We have 10 crystals that contain titanium to choose from. We want one with a bulk modulus of 157 GPa, give or take 1 GPa. Each candidate is calculated in turn with LDA in the unnamed code.

The table below lists the volume per atom for every candidate, taken from earlier calculations.

```
candidate,structure,volume per atom (Å³)
BaTiO3,R3m,12.3
TiAl3,I4/mmm,15.2
TiCo,CsCl type,12.2
TiH2,I4/mmm,6.8
Ti3Al,P6_3/mmc,15.6
TiSi2,Fddd,13.5
TiSi2,Cmcm,13.6
Ti2Ag,I4/mmm,16.0
Ti3Al,P-6m2,16.1
TiSi,Cmmm,13.8
```

Earlier results for crystals that contain titanium show that those with a larger volume per atom mostly have a lower bulk modulus. We use this to guide the choice.

Our first calculation is for TiAl3. It gives 117 GPa. This is too low, so we go to a crystal with a smaller volume per atom. That is TiCo, with 12.2 Å³. Its result is 210 GPa. A linear estimate through the last two points gives a volume per atom of about 13.9 Å³. Among the remaining crystals, TiSi is nearest (13.8 Å³). We get 147 GPa. A straight line through the last two results puts the target at a volume per atom of about 13.5 Å³. Of the crystals left, TiSi2 (Fddd) comes nearest, at 13.5 Å³. It gives 158 GPa. So the search ends here, after four runs. This is the crystal we wanted.